Adjusting the biaxial strain in the (001) plane to set the volume per atom of Sr2MgWO6 (I4/m)

The search concerned Sr2MgWO6 (I4/m): at which biaxial strain in the (001) plane would its volume per atom be 12.632 Å³, within 0.030 Å³? It was carried out with revPBE+SOC in the unnamed code. No settings other than -3, -2, -1 and 0 % could be used for the runs.

The value obtained in the first run, at 0 %, was 13.010 Å³. So far the result had been too high. It is known that stretching a crystal usually gives it more volume. The search therefore moved to -2 %, and this gave 12.708 Å³. The previous step had fallen short of the target while going in the right direction, so -3 % was taken next. It gave 12.569 Å³. -3 % and -2 % were neighbouring settings, and the target of 12.632 Å³ lay between their results, yet neither came within the tolerance. The closer was -3 %, with 12.569 Å³. A straight line between the two results reached the target at about -2.5 %.

The entries in the table below follow the sequence in which the calculations were performed.

```
strain (%),volume per atom (Å³)
0,13.010
-2,12.708
-3,12.569
```